Selecting from crystals of space group P4/mmm that contain fluorine by density

Which of 9 crystals of space group P4/mmm that contain fluorine has a density of 4.8 g/cm³, within 0.3 g/cm³? To answer this, we calculate the density with PBE in VASP, one candidate at a time.

For each candidate we already know the mean atomic mass, as the following table shows.

```
candidate  mean atomic mass (u)
Bi3F                      161.5
HfOF2                      58.1
TiSeF2                     41.2
TaAl2F                     63.5
LiF                        13.0
SnF                        68.9
Hf3Ta2F                   152.7
Lu4SiF                    124.5
Sm3F2                      97.8
```

For crystals of space group P4/mmm that contain fluorine, a higher mean atomic mass has mostly gone together with a higher density in earlier results. We use this to decide which candidate to try.

For the first candidate, Hf3Ta2F, the density is 13.5 g/cm³. Too high. LiF, with a lower mean atomic mass of 13.0 u, comes next. It yields 1.5 g/cm³. A straight line through the last two results puts the target at a mean atomic mass of about 51.4 u. Of the remaining candidates, HfOF2 comes nearest, with 58.1 u, and gives 7.8 g/cm³. A linear estimate from the two most recent results suggests a mean atomic mass of roughly 36.6 u. The closest candidate left is TiSeF2, at 41.2 u, which yields 3.6 g/cm³. After four runs, it is worth taking stock. The rule behind the search, together with the values computed so far, places the wanted mean atomic mass between 41.2 u and 58.1 u. None of the candidates left to try has a value in that interval, so the search stops at this point. Of the crystals computed, TiSeF2 came closest, at 3.6 g/cm³.